We look for the biaxial strain in the (001) plane that brings the density of ScAlGaInO6 (Cm) to 4.71 g/cm³, allowing a tolerance of 0.01 g/cm³. The calculations use PBE in VASP 6.6.1. Since calculations could be done at -1.5, -0.75, 0, +0.75 and +1.5 % only, the question must be answered among these values.

Starting at 0 %, we find 4.79 g/cm³. The value so far is too high. Since stretching a crystal usually lowers its density, the next setting to try is +1.5 %, which gives 4.69 g/cm³. The target lies between the results at 0 % and +1.5 %, so the next run is at +0.75 %, between the two. It gives 4.74 g/cm³. No available setting meets the tolerance. The neighbouring settings +0.75 % and +1.5 % bracket 4.71 g/cm³, yet both miss it. +1.5 % comes closest, with 4.69 g/cm³, and linear interpolation puts the target at roughly +1.20 %.